Setting the volume per atom of VMnCS (P3m1) through the biaxial strain in the (0001) plane

Calculations with PBEsol, carried out in GPAW, are used to find the biaxial strain in the (0001) plane at which VMnCS (P3m1) has a volume per atom of 10.295 Å³, to within 0.030 Å³. At settings other than -1.2, 0, +1.2 and +2.4 %, no runs could be done.

The search begins at 0 %, where the result is 10.500 Å³.

The current result is too high, and stretching a crystal usually gives it more volume. This fixes the side on which the next setting is chosen. At −1.2 % the calculation gives 10.300 Å³. This lies within the tolerance, and the search ends after two runs.